Using PBE in GPAW 26.7.0, we compute the density of 10 crystals that contain rhodium one by one until a candidate reaches 5.971 g/cm³ within 0.200 g/cm³.

The following table gives the known mean atomic mass of each candidate.

```
candidate,mean atomic mass (u)
Co9RhIr2 (P-62m),84.8
Al2PtRh (P4/mmm),88.0
Li2InRh (F-43m),57.9
CaMgRh4O8 (F-43m),43.1
MnNiRhSn (F-43m),83.8
Al2RhRu (P2/m),64.5
Li2ScVRh4 (R-3m),65.2
Li2GaRh (F-43m),46.6
MnRh2Si (Heusler),72.2
Al2Rh (P4/mmm),52.3
```

The choice follows a trend from earlier results: among crystals that contain rhodium, a higher mean atomic mass mostly comes with a higher density. The first candidate is Li2ScVRh4, whose density comes out at 7.739 g/cm³. This is too high, so we turn to a crystal with a lower mean atomic mass: Li2GaRh, with a mean atomic mass of 46.6 u, gives 5.693 g/cm³. A straight line through the last two results puts the target at a mean atomic mass of about 49.1 u. Of the remaining candidates, Al2Rh comes closest (52.3 u) and gives 5.078 g/cm³. With Al2Rh, the value moves the wrong way, which shows that factors besides the mean atomic mass matter. We proceed with further candidates. To bring the value up, we move to Li2InRh, which has a higher mean atomic mass (57.9 u). Its result is 6.082 g/cm³. This makes it the crystal sought, and the search stops here.